Finding the biaxial strain in the (0001) plane that gives Nb5C2N3 (R-3m) the right mean nearest-neighbour distance

At what biaxial strain in the (0001) plane does Nb5C2N3 (R-3m) arrive at a mean nearest-neighbour distance of 2.206 Å, give or take 0.001 Å? The search below answers this with SevenNet-l3i5 calculations in SevenNet. Runs are available at -1.2, 0, +1.2 and +2.4 % and at no other settings.

At 0 %, the opening run comes out at 2.209 Å.

So far the result is too high. Physics offers a guide here: stretching a crystal usually moves its atoms apart. Following that hint, the next run uses -1.2 % and yields 2.204 Å.

The search closes without a match. The target of 2.206 Å lies between the results for -1.2 % and 0 %, two adjacent settings, but both miss by more than the tolerance allows. Of the pair, -1.2 % comes nearest with 2.204 Å. Interpolating linearly between them puts the target at about -0.7 %.